The task: find, among 13 crystals that contain yttrium, a crystal whose density comes within 0.10 g/cm³ of 6.10 g/cm³. SevenNet computes one candidate after the other with SevenNet-0.

The following table gives the known mean atomic mass of each candidate.

```
candidate          mean atomic mass (u)
YFe3 (R-3m)                       64.11
Y2Si2O7 (P2_1/m)                  31.45
KYS2 (R-3m)                       48.03
LaYO3 (P3m1)                      55.16
YCu3Te3 (R-3)                     94.62
LuYO3 (I4/mcm)                    62.37
YInCu2 (Heusler)                  82.70
LaY2AlO6 (R3)                     43.97
YSc2AlO6 (P-6m2)                  30.18
LaYTi2Se6 (Fm-3m)                 79.74
La5YO9 (R3)                       61.83
YTiO3 (Pnma)                      36.95
KYCuO3 (Imm2)                     39.92
```

Among crystals that contain yttrium, a higher mean atomic mass mostly goes with a higher density, according to earlier results. The search uses this to pick its next candidate.

First up is YSc2AlO6, yielding 3.99 g/cm³. That is too low, so we pick a crystal with a higher mean atomic mass: La5YO9, with 61.83 u. It gives 6.35 g/cm³. A linear estimate places the target at a mean atomic mass of about 58.48 u. The candidate nearest to that is LaYO3, at 55.16 u, and it gives 5.99 g/cm³. The search rule and the data collected over three runs agree on where to look: a mean atomic mass between 55.16 u and 61.83 u. The list of untried candidates, however, holds nothing in that interval, and the search ends there. Of all the crystals tested, LaYO3 comes closest, with 5.99 g/cm³.